### Finding the strain along [100] under uniaxial stress that gives Mo4TeSe4S3 (Cm) a chosen band gap

For Mo4TeSe4S3 (Cm), the question is which strain along [100] under uniaxial stress gives a band gap of 0.64 eV, with a tolerance of 0.01 eV. The runs use PBE+D3(BJ) in the unnamed plane-wave code. Calculations are available only at 0, +1, +2 and +3 %.

A first run at 0 % yields 0.58 eV.

At the first setting, which lies at the edge of the range, the value was too low. The search continues on the only side left, with +1 %, and the result is 0.63 eV. That is close enough to the target of 0.64 eV, and the search stops here.